## Screening crystals that contain indium by band gap

Search among 9 crystals that contain indium for a band gap of 3.1 eV, within 0.1 eV. Each candidate is calculated separately with G0W0@PBE, using VASP. The geometries come from an earlier relaxation with PBEsol. The candidates, with their known mean atomic mass:

<table>
<tr><th>candidate</th><th>structure</th><th>mean atomic mass (u)</th></tr>
<tr><td>Sc2GaInO6</td><td>R3</td><td>37.0</td></tr>
<tr><td>Sc2AlInN4</td><td>Pmm2</td><td>36.0</td></tr>
<tr><td>In2Si2O7</td><td>C2/m</td><td>36.2</td></tr>
<tr><td>GaIn3S4</td><td>Pm</td><td>67.8</td></tr>
<tr><td>ScInN2</td><td>R-3m</td><td>46.9</td></tr>
<tr><td>In2AuCl3</td><td>P-3m1</td><td>88.8</td></tr>
<tr><td>AlGaIn2SbAs3</td><td>Pmm2</td><td>84.1</td></tr>
<tr><td>Al2GaInN4</td><td>Pm</td><td>36.8</td></tr>
<tr><td>GaInO3</td><td>R3c</td><td>46.5</td></tr>
</table>

In earlier results for crystals that contain indium, the mean atomic mass and the band gap mostly move in opposite directions: a higher mean atomic mass, a smaller band gap. This trend guides the search among the candidates.

1. In2AuCl3 is calculated first and gives 1.8 eV.
2. The last result is too low, so the next candidate has a lower mean atomic mass: GaIn3S4, with 67.8 u. It gives 1.8 eV.
3. Too low. Next is a crystal with a lower mean atomic mass, namely GaInO3 (46.5 u), which gives 3.1 eV.

This crystal meets the target 3.1 eV within the tolerance, so it is the one sought. The search ends after three runs.